In this example, the pressure is sought at which the effective electron mass of ZrTi3O8 (P-4m2) reaches 0.626 mₑ, within 0.004 mₑ. The question is answered by calculations with PBE in VASP. Calculations can be run only at the following settings: 0, 4, 8, 12 and 16 GPa.

A value of 0.692 mₑ is found in the first run, which is made at 0 GPa. The first run was made at an end of the range, and the value obtained was too high. Only the settings on one side therefore remain, so 8 GPa is tried next. It gives 0.643 mₑ. A straight line through the last two runs reaches the target at about 10.8 GPa. The nearest setting available is 12 GPa, where 0.628 mₑ is obtained. This is within the tolerance, so the search is complete.